Calculations with PBEsol in VASP are carried out on 13 crystals of four elements, one at a time, to find one with a bulk modulus of 221.27 GPa, within 7.00 GPa.

The table below lists the previously calculated formation energy for each of the candidates.

```
candidate	formation energy (eV/atom)
Ti2GeSnO8 (P-1)	-2.414
Si2GeSnO8 (P2/m)	-2.209
Na3CaLuSe4 (P-43m)	-1.195
SrHfSb2Te2 (P4mm)	-0.764
AlGaCu2O4 (P-3m1)	-1.773
Zn3HgSe2S2 (Pmm2)	-0.580
TlCuSeS (Pmm2)	-0.218
Cs3RbPd2C4 (Cm)	0.055
Al3GaInAs5 (Imm2)	-0.350
Na2YSe2F (Cmmm)	-1.886
CsKMg2F6 (Fm-3m)	-3.262
Cd3HgSe3S (R3m)	-0.472
Ga2CuAuS4 (I-4)	-0.492
```

The selection of candidates is guided by earlier results for crystals of four elements, in which a higher formation energy mostly goes with a lower bulk modulus.

Na2YSe2F is taken as the first candidate. The calculated bulk modulus is 47.68 GPa.

This is too low, so a crystal with a lower formation energy is chosen next: Ti2GeSnO8, with a formation energy of -2.414 eV/atom. It gives 217.89 GPa.

This crystal is therefore the one sought, and the search ends after two runs.